For MgO (rock salt), which thickness of a film with (001) faces brings the band gap to 3.72 eV, within 0.01 eV? Each trial is a PBE calculation in SIESTA. The available settings are 4.2, 8.5, 12.7 and 17 Å. There are no runs at any other setting.

We start at 17 Å. That gives 3.83 eV. Too high at an extreme setting means the search can only move one way. The next run uses 12.7 Å and returns 3.79 eV. Right direction, too short a step. So we go on to 4.2 Å, which gives 3.57 eV. The target lies between the results at 4.2 Å and 12.7 Å, so next is 8.5 Å, between the two. It gives 3.72 eV. That meets the target of 3.72 eV within the tolerance, which ends the search.